**Thickness of a film with (100) faces required for a target density of states near the Fermi level in Zr2Hf2CuAu (C2/m)**

The question addressed is at which thickness of a film with (100) faces the density of states near the Fermi level of Zr2Hf2CuAu (C2/m) comes to 1.356 states/eV per atom, within 0.050 states/eV per atom. It is answered with PBE calculations in CP2K. Before these calculations, the structures were relaxed with PBEsol. Runs are restricted to 5.6, 11.2, 16.9 and 22.5 Å.

A first run is made at 5.6 Å and gives 1.929 states/eV per atom.

The first run was made at one end of the available settings, and its value was too high. Only settings on one side remain, so 11.2 Å was run next. It gave 1.386 states/eV per atom.

This lies within the tolerance of the target, and the search is stopped here.